This section determines the pressure at which MoS2 (P6_3/mmc) has a lattice parameter a of 3.073 Å, to within 0.003 Å, using LDA calculations in CP2K. I could run the calculations only at the following settings: 0, 2, 4 and 8 GPa.

At 0 GPa, the first calculation yielded 3.131 Å. It is known that pressure usually shortens the lattice parameters. Because the current value was too high, this pointed to 4 GPa as the next setting, and the run there gave 3.101 Å. The last two runs, joined by a straight line, point to about 7.7 GPa. I therefore calculated at 8 GPa and obtained 3.075 Å. The result meets the target of 3.073 Å within the tolerance, which ended the search after three runs.